At which pressure does the minimum optical phonon frequency of NbB2 (P6/mmm) come to 446.2 cm⁻¹, within 0.9 cm⁻¹? We run PBEsol calculations in VASP to find out. We restrict the search to 0, 2, 4, 6 and 8 GPa, since the setup allows runs at these settings only.

Our first run uses 0 GPa and returns 436.2 cm⁻¹. At the outermost setting the first run gives a value that is too low. The remaining candidates all lie on one side, and the next run, with 2 GPa, gives 441.1 cm⁻¹. A straight line through the last two runs reaches the target at about 4.1 GPa. The nearest available setting is 4 GPa, and it gives 445.9 cm⁻¹. This lies within the tolerance, and the search closes after three runs.